The question is which biaxial strain in the (010) plane brings the density of ZnCdSn4O6 (Cm) to 5.87 g/cm³, within 0.01 g/cm³. It is answered with PBE in GPAW. Values are available at -0.75, 0, +0.75 and +1.5 %. Other settings have no entries.

Run 1 is at +0.75 %. The result is 5.71 g/cm³. The value so far is too low. Since stretching a crystal usually lowers its density, the next run uses -0.75 %. It gives 5.87 g/cm³. That is within the tolerance. In total the search took two runs.